Candidates among crystals that contain sodium for a wanted band gap

The target was a band gap of 0.621 eV, within 0.100 eV. The candidates were 9 crystals that contain sodium. I calculated one at a time, with r2SCAN in VASP. The structures were relaxed with PBE before these calculations.

The mean atomic mass is already known for every candidate. Here it is:

```
candidate   structure  mean atomic mass (u)
NaLiSO4          P6_3                  18.0
NaPb2Se6I       Fm-3m                 103.8
Na2ReSe4        P-62m                  78.3
Na2CuW2O8         P-1                  46.6
NaNbO3            R3c                  32.8
Na2LiOs2O6        R-3                  48.1
Na3AsP2H18      P-3m1                   9.3
NaFeAs         P4/nmm                  51.3
Na2S             Pnma                  26.0
```

Earlier results for crystals that contain sodium show that those with a higher mean atomic mass mostly have a smaller band gap. I used that to pick the next candidate.

The first candidate was Na2CuW2O8. Its band gap came out at 1.215 eV. The result was above the target. So I went to a higher mean atomic mass and chose NaFeAs (51.3 u). That gave 0.000 eV. That is too low, so I picked a crystal with a lower mean atomic mass: Na2LiOs2O6, at 48.1 u. It gave 0.000 eV. I stopped the search after three runs. We were aiming at 0.621 eV, and the crystal did not turn up. From the results and the search rule, its mean atomic mass should be between 46.6 u and 48.1 u. There is no untried candidate in that range. The nearest result was for Na2CuW2O8, at 1.215 eV.